For LaH2F (P6/mmm), the strain along [11-20] under uniaxial stress giving a uniaxial stress of -2.05 GPa, within 0.20 GPa, is located through PBEsol calculations in VASP. The answer must come from runs at -2, -1, +1 and +2 %, since these are the only settings that can be computed.

At +1 %, the result is 0.97 GPa. The value is too high. Since more stretching needs more tensile stress, the next run uses -2 %, which gives -2.03 GPa. That meets the target within the tolerance. The search stops here after two runs.